We determine, with r2SCAN in VASP, the pressure at which PdTe2 (CdI2 type) attains a minimum optical phonon frequency of 91.5 cm⁻¹ to within 0.9 cm⁻¹. Calculations are available only at 0, 2, 4, 6 and 8 GPa.

The run at 0 GPa returns 72.8 cm⁻¹. The first run, at an extreme setting, gave a value too low, so only settings on one side remain. 4 GPa is next and gives 77.0 cm⁻¹. The step went the right way but not far enough, so 8 GPa follows. It gives 91.7 cm⁻¹. With this result within tolerance, the search for 91.5 cm⁻¹ ends.